For LuYO3 (R32), the share of O replaced by S that brings the mean nearest-neighbour distance to 2.4810 Å within 0.0200 Å was sought through calculations with MACE-MPA-0 in MACE. The settings available for the runs are limited to 0, 50, 83.3 and 100 %.

Initially, a value of 2.6872 Å was obtained at 100 %. With the first run placed at the end of the range and its value found to be too high, the settings on one side were excluded. The calculation at 83.3 % followed and gave 2.4768 Å. This lies within the tolerance, and the search was ended after two runs. Interpolation between the runs places exactly 2.4810 Å at about 83.6 %.